Crystals of three elements: selection of a crystal with a given volume per atom

For 14 crystals of three elements, the task is to find one whose volume per atom equals 33.332 Å³ within 0.600 Å³, by calculating the volume per atom of single candidates in CP2K 2026.2 with LDA. The mean atomic mass of each candidate is already known and is listed below.

```
candidate,mean atomic mass (u)
MoSnSe4 (P-6m2),88
Mg2Cd3O5 (Cm),47
Ni6BAs2 (P-62m),57
ZrSeS (P-3m1),67
SnPb3Se4 (Pm-3m),132
AlInBi2 (R3m),140
ZrSO (P-4m2),46
ZrSi3O8 (P3m1),25
Cd4TeSe3 (Pmm2),102
Mg7SeS6 (Imm2),32
Ti6Si2Ge (P-62m),46
ZrVSe4 (Pc),76
ScAlAs2 (P3m1),55
In2BP3 (P3m1),56
```

Earlier results for crystals of three elements show that those with a higher mean atomic mass mostly have a larger volume per atom. This is used to guide the choice of candidates.

ZrSO was calculated first and yielded 18.009 Å³.

To bring the value up, the next pick had a higher mean atomic mass. It was SnPb3Se4, whose mean atomic mass was 132 u, and the result was 26.640 Å³.

As the last result is too low, AlInBi2, with a higher mean atomic mass (140 u), was calculated next and gave 33.629 Å³.

The value falls within the tolerance, so the search was stopped at this crystal.